The aim is a lattice parameter a of 10.78 Å for CsRbSnBr6 (F-43m), within 0.03 Å. The share of Br replaced by Cl required is searched for with PBE in GPAW 26.7.0. No settings other than 0, 33.3, 66.7, 83.3 and 100 % were considered in the runs.

Starting at 100 %, a value of 10.56 Å is obtained. The first run was made at the extreme setting and gave a value that is too low, so only settings on one side remain. The next run, at 83.3 %, gives 10.67 Å. From the last two runs, a straight line suggests about 67 %. The closest setting available is 66.7 %, which yields 10.76 Å. The target is thus met within the tolerance after three runs.

Each run described above is listed in the table, in order of execution.

\begin{tabular}{lr}
\hline
share replaced (\%) & a (Å) \\
\hline
100 & 10.56 \\
83.3 & 10.67 \\
66.7 & 10.76 \\
\hline
\end{tabular}